**A crystal with a chosen band gap among crystals of three elements**

Among 10 crystals of three elements, we look for one with a band gap of 6.486 eV, within 0.300 eV. Each candidate is calculated in turn with PBE0+D3(BJ)-ATM in the unnamed code. Before these calculations, the crystal structures had been relaxed with PBE. For every candidate, the mean atomic mass is known in advance:

\begin{tabular}{lr}
\hline
candidate & mean atomic mass (u) \\
\hline
ScPO4 (I4\_1/amd) & 23 \\
YPO4 (I4\_1/amd) & 31 \\
ScInN2 (Imma) & 47 \\
SnSe2O6 (P2\_1/c) & 41 \\
LaPO4 (I4\_1/amd) & 39 \\
Ge3SnC4 (R-3m) & 48 \\
BiPO4 (I4\_1/amd) & 51 \\
LuPO4 (I4\_1/amd) & 45 \\
ScInN2 (P4/mmm) & 47 \\
Zn3CdO4 (P3m1) & 47 \\
\hline
\end{tabular}

Within crystals of three elements, earlier results link a higher mean atomic mass to a smaller band gap in most cases. This points the search to the next candidate. First comes ScPO4, whose band gap is 7.359 eV. Since the value exceeds the target, YPO4 follows, with a higher mean atomic mass of 31 u. It yields 8.537 eV. Contrary to the expectation from its mean atomic mass, YPO4 is further from the target. We continue with this in mind. Since the value exceeds the target, LaPO4 follows, with a higher mean atomic mass of 39 u. It yields 7.961 eV. To lower the result, we choose LuPO4, whose mean atomic mass of 45 u is higher. The calculation gives 8.459 eV. The calculation for LuPO4 moved away from the target. The mean atomic mass is therefore not the only guide, but the search goes on. To lower the result, we choose BiPO4, whose mean atomic mass of 51 u is higher. The calculation gives 6.460 eV. This crystal is therefore the one sought, and the search ends after five runs.